Which of 12 crystals that contain tin has a minimum direct gap of 3.1 eV? A deviation of up to 0.2 eV is accepted. The minimum direct gap is computed with G0W0@PBE in VASP 6.6.1, for one crystal after another. Before these calculations, the structures had been relaxed with r2SCAN. Each candidate's mean atomic mass is available before the search starts. The values are as follows.

```
candidate          mean atomic mass (u)
Sr2HfSnO6 (Fm-3m)                  56.8
Ge3SnO8 (P2/m)                     38.7
Ge3SnO8 (C2/m)                     38.7
Si5Sn (P3m1)                       43.2
GeSnO4 (Cmmm)                      42.6
SnSiO4 (F-43m)                     35.1
YTaNi2Sn2 (R3m)                   104.1
Si2Ge3Sn (Imm2)                    65.5
GeSnSeS (R3m)                      75.6
SnPbSeS (R3m)                     109.2
Nb2SnO6 (P-3m1)                    44.5
HfSnO4 (P-4m2)                     60.2
```

For crystals that contain tin, earlier results show a trend. Where the mean atomic mass is higher, the minimum direct gap is mostly smaller. The choice of candidates follows this trend.

The search starts with GeSnO4. The result is 2.8 eV. The result lies below the target. The search moves to a lower mean atomic mass. The next candidate is Ge3SnO8 (C2/m), with 38.7 u. It yields 3.2 eV. This crystal is the one that was looked for. The search ends here.